### Searching crystals that contain sulfur for a target density

Among 14 crystals that contain sulfur, the question is which has a density of 5.0 g/cm³, within 0.1 g/cm³. To answer it, candidates are calculated in turn with PBEsol in VASP 6.6.1.

Before the search begins, the mean atomic mass is already available for every candidate, as shown below.

```
candidate	mean atomic mass (u)
Mg4As2S (P4/mmm)	39.9
BaLa3As3S (P-6m2)	101.4
SiS2 (P3_121)	30.7
Cd2Pb6Se5S3 (Pm)	122.4
MgZn3Se2S2 (Amm2)	55.3
Zr2HfSiS8 (Pmm2)	53.8
Li2FeP2S6 (P312)	29.5
Be8Se5S3 (I-4m2)	35.2
Ba4S3O (Pm-3m)	82.7
Sc2Cu2SeS3 (C2)	49.0
InAgSeS (I2_12_12_1)	83.4
Sn4Te2SeS (C2/m)	105.1
Be3HgSe2S2 (P3m1)	56.2
Cd4Se3S (P-4m2)	89.8
```

Earlier data on crystals that contain sulfur show a tendency that helps here. Those with a higher mean atomic mass mostly also have a higher density, and the next candidate is chosen accordingly.

The first candidate is MgZn3Se2S2, with a density of 4.3 g/cm³. The result falls short, and the next choice is Ba4S3O, whose mean atomic mass of 82.7 u is higher. It yields 4.7 g/cm³. Joining the last two results by a straight line, the target falls at a mean atomic mass of roughly 103.2 u. Among those left, BaLa3As3S with 101.4 u is nearest, and its result is 5.0 g/cm³. That is within the tolerance of the target, and this crystal is the one we wanted.